### Screening point defects in crystals that contain germanium by defect formation energy

Which of 11 point defects in crystals that contain germanium has a defect formation energy of 3.78 eV, within 0.50 eV? We calculate the defect formation energy with PBEsol in VASP, one candidate at a time. The next table collects the maximum shift of a host atom for each candidate, as found in earlier calculations.

| candidate | crystal structure | defect | max. shift of a host atom (Å) |
|---|---|---|---|
| Si7Ge6Sn | R3m | H interstitial, cell of 43 atoms | 0.4 |
| Si5GeN8 | Pm | Ar interstitial, cell of 29 atoms | 0.3 |
| ZnGeN2 | P3m1 | Zn-on-Ge antisite, cell of 36 atoms | 0.1 |
| SiGe3Sn2 | P3m1 | O interstitial, cell of 25 atoms | 0.5 |
| NaTaGeO5 | C2/c | Ta vacancy, cell of 31 atoms | 0.7 |
| Ge2SnSe2S | P3m1 | Se-on-S antisite, cell of 24 atoms | 0.1 |
| Si5Ge | P3m1 | F interstitial, cell of 25 atoms | 0.0 |
| ScAuGe | P6_3mc | Au-on-Sc antisite, cell of 36 atoms | 0.1 |
| MgGa2GeN4 | Pmm2 | Ga-on-Mg antisite, cell of 32 atoms | 0.1 |
| GeO2 | P3_121 | Ge vacancy, cell of 26 atoms | 0.6 |
| HfSiGeSnO8 | I-4m2 | O vacancy (3-fold site), cell of 23 atoms | 0.4 |

For point defects in crystals that contain germanium, earlier results link a larger maximum shift of a host atom to a higher defect formation energy in most cases. We let this steer the search. First we calculate the Au-on-Sc antisite in ScAuGe, which gives a defect formation energy of 3.02 eV. The result falls short, so we pick the Ar interstitial in Si5GeN8, whose maximum shift of a host atom is larger at 0.3 Å. We obtain 2.82 eV. Against the rule of thumb, the Ar interstitial in Si5GeN8 leaves us further from the target, which shows the limits of the maximum shift of a host atom as a guide. Since the value lies below the target, we move to a larger maximum shift of a host atom and take the O vacancy in HfSiGeSnO8, at 0.4 Å. It yields 3.52 eV. The search ends at the O vacancy in HfSiGeSnO8: it gives 3.52 eV, close enough to 3.78 eV.